Searching among crystals of space group P4/mmm that contain silver for a chosen elastic constant C33

Here we search 10 crystals of space group P4/mmm that contain silver for an elastic constant C33 of 175 GPa, allowing 6 GPa. The calculations use PBEsol in the unnamed plane-wave code and treat one candidate at a time. From earlier calculations, the formation energy of each candidate is already known. The values are listed below.

| candidate | formation energy (eV/atom) |
|---|---|
| ZnNiAg2 | 0.0166 |
| Mn6AlAgC2 | -0.0668 |
| AgAu2Sn | -0.0958 |
| Ag2PtIr | 0.3350 |
| AlCo2Ag | 0.0487 |
| NiAgIr2 | 0.4229 |
| Ti4Al5Ag | -0.3615 |
| Ta2Al5Ag | -0.1034 |
| SrIn2Ag | -0.2662 |
| TiAl5AgMo | -0.2405 |

To choose among the candidates, we use a trend seen in earlier results for crystals of space group P4/mmm that contain silver: those with a higher formation energy mostly show a higher elastic constant C33. We begin with Mn6AlAgC2, which gives 361 GPa. This is too high, so we turn to a crystal with a lower formation energy: Ti4Al5Ag, whose formation energy is -0.3615 eV/atom. It gives 156 GPa. From a linear estimate based on the last two runs, the target should lie at a formation energy near -0.3342 eV/atom. The closest candidate left is SrIn2Ag, with -0.2662 eV/atom. Its result is 85 GPa. Against our rule of thumb, SrIn2Ag takes us away from the target. Other factors besides the formation energy must matter, and we proceed with the search. Since the value is too low, the next candidate should have a higher formation energy. We take AgAu2Sn, with -0.0958 eV/atom, which gives 170 GPa. This is close enough to the target, so we have found the crystal in question.